# Choosing among crystals that contain zinc to match a set effective hole mass

We want to find, among 11 crystals that contain zinc, one with an effective hole mass of 0.434 mₑ, give or take 0.020 mₑ. Candidates are calculated one after another with PBE+D3 in VASP.

We already have the minimum direct gaps of all the candidates from earlier work:

```
candidate    structure  minimum direct gap (eV)
Mg4ZnO5           Immm                    3.547
ZnBe3SeS3          R3m                    2.645
ZnTe       zinc blende                    1.242
ZnSiN2            R-3m                    2.827
ZnCd3Te4         P-43m                    0.791
ZnS             P6_3mc                    2.182
MgZnTe2           P3m1                    1.439
ZnCd3S4          P-43m                    1.296
ZnCd3Se4         P-43m                    0.699
Sr2ZnP2           Ibam                    1.039
ZnGeN2            R-3m                    1.024
```

For crystals that contain zinc, previous results suggest that the effective hole mass is usually larger when the minimum direct gap is larger. This steers the search.

1. A first calculation, for MgZnTe2, yields an effective hole mass of 0.309 mₑ.
2. The value falls short of the target, which points to a larger minimum direct gap. The next candidate is ZnS, with 2.182 eV, giving 0.405 mₑ.
3. The linear estimate from the last two results is a minimum direct gap of about 2.406 eV. The closest remaining candidate is ZnBe3SeS3, at 2.645 eV, which gives 0.442 mₑ.

This is the crystal we were looking for, so the search ends here.